Which biaxial strain in the (100) plane gives Hg4PbS5 (Imm2) a band gap of 0.63 eV, to within 0.01 eV? Runs with PBE in VASP 6.6.1 settle the question. For this task, you pick your runs from -2, -1, 0, +1 and +2 % and from nothing else.

You start at 0 % and obtain 0.70 eV. This lies too high. To learn which way the value moves, a second run at +2 % follows, giving 0.72 eV. That step made things worse, so you turn back and try -1 %, which yields 0.67 eV. The last step went the right way but not far enough, so the next run goes further, to -2 %. It gives 0.63 eV. The value is within the tolerance, and the search ends after four runs.

Here are all the runs so far, listed in the order in which they were done.

| strain (%) | band gap (eV) |
|---|---|
| 0 | 0.70 |
| 2 | 0.72 |
| -1 | 0.67 |
| -2 | 0.63 |